Using r2SCAN in VASP, the formation energy of 11 crystals of space group F-43m is calculated one candidate at a time until one lies within 0.100 eV/atom of -3.175 eV/atom.

Earlier calculations give the mean nearest-neighbour distance for every candidate, as shown in the following table.

| candidate | mean nearest-neighbour distance (Å) |
|---|---|
| V4GaSe8 | 2.4225 |
| BaSrHfNbO6 | 2.2082 |
| LiLaHfTiO6 | 2.1180 |
| LiAgAuSn | 2.8580 |
| SrLiZrNbO6 | 2.1627 |
| TaReW2 | 2.7526 |
| Li2GaRh | 2.5750 |
| MgTiGaIr | 2.6862 |
| BaSrNbAlO6 | 2.1178 |
| SiGeO4 | 1.6246 |
| Li2AlRh | 2.5821 |

Earlier results for crystals of space group F-43m show that those with a larger mean nearest-neighbour distance mostly have a higher formation energy. This trend guides the choice of candidates. The search begins with BaSrNbAlO6. Its formation energy is -3.308 eV/atom. Being below the target, this calls for a larger mean nearest-neighbour distance. SrLiZrNbO6, at 2.1627 Å, gives -3.145 eV/atom. The crystal matches the target value -3.175 eV/atom within the tolerance, which ends the search.